Among 14 crystals of three elements, which one has a density of 8.20 g/cm³, to within 0.20 g/cm³? Each candidate is calculated in turn with PBEsol, using VASP 6.6.1.

For every candidate, the mean atomic mass is already known and is given in the following table.

| candidate | mean atomic mass (u) |
|---|---|
| CaPbCl6 (Fm-3m) | 57 |
| Be3GeS4 (P-43m) | 28 |
| NaHF2 (C2/m) | 15 |
| KLuS2 (R-3m) | 70 |
| Ti2GeC (P6_3/mmc) | 45 |
| Ga2AsN (P3m1) | 57 |
| Si2GeSn (P-4m2) | 62 |
| BaRu4Sb12 (Im-3) | 118 |
| CsPbBr3 (R-3m) | 116 |
| Ga3InN (Pm-3m) | 68 |
| KScS2 (P4/mmm) | 37 |
| AlIn7N8 (P3m1) | 59 |
| SiSn3O8 (Cmmm) | 43 |
| Sr2PbSe3 (P-3m1) | 103 |

In earlier results for crystals of three elements, crystals with a higher mean atomic mass have usually had a higher density. The search makes use of this trend.

For KScS2, the first candidate, the calculated density is 2.86 g/cm³.

To bring the value up, we pick a crystal with a higher mean atomic mass: BaRu4Sb12, at 118 u. This gives 8.25 g/cm³.

This is the crystal we were looking for, so the search stops here.